The biaxial strain in the (001) plane at which the band gap of Ba2TiSnO6 (P4/mmm) attains 1.75 eV, to within 0.01 eV, is to be determined. For this purpose, calculations are carried out with PBEsol using GPAW. The settings open to calculation are restricted to -1.2, 0, +1.2 and +2.4 %.

A value of 1.86 eV results from the first run, at 0 %. The value obtained is too high. To establish which way to go, a further run is carried out at -1.2 %, which yields 1.89 eV. The direction of the last step must be reversed, and the run at +1.2 %, on the other side, gives 1.82 eV. The target has been approached but not reached, and the next run is accordingly made further on, at +2.4 %. The result is 1.75 eV. With this result the target of 1.75 eV is reached within the tolerance, and the search is ended.